### Share of Ca replaced by Ba needed for CaS (rock salt) to reach a target transverse speed of sound

Calculations with PBEsol in VASP were run to find the share of Ca replaced by Ba that brought the transverse speed of sound of CaS (rock salt) to 2.60 km/s within 0.08 km/s. The calculations could be set up at 0, 25, 50, 75 and 100 % and at no other settings.

The starting point was 25 %. The result was 3.32 km/s.
The first value was above the target. A probe at 50 % was made next and yielded 2.91 km/s.
A straight-line estimate through the last two results gave roughly 69 %. Rounded to the nearest available setting, 75 %, this yielded 2.63 km/s.
That value lay within the tolerance, and the search was closed.